# Reaching a target lattice parameter a in HfO2 (P4_2/nmc) by adjusting the share of Hf replaced by Zr

We want to find the share of Hf replaced by Zr at which HfO2 (P4_2/nmc) has a lattice parameter a of 3.5971 Å, give or take 0.0030 Å. To find it, we run SevenNet-0 calculations in SevenNet. The available settings are limited to 0, 25, 50, 75 and 100 %.

At 25 %, the first calculation yields 3.6053 Å. Too high so far. To see which way the value moves, we make a second run at 50 %, which gives 3.6191 Å.

A straight line through the last two runs reaches the target at about 10 %. The nearest setting available is 0 %, which gives 3.5926 Å. Neither 0 % nor 25 %, which are neighbours among the settings, gives a result within the tolerance, although the target of 3.5971 Å lies between their results. The closest is 0 %, with 3.5926 Å. A straight line between the two points reaches the target at about 9 %.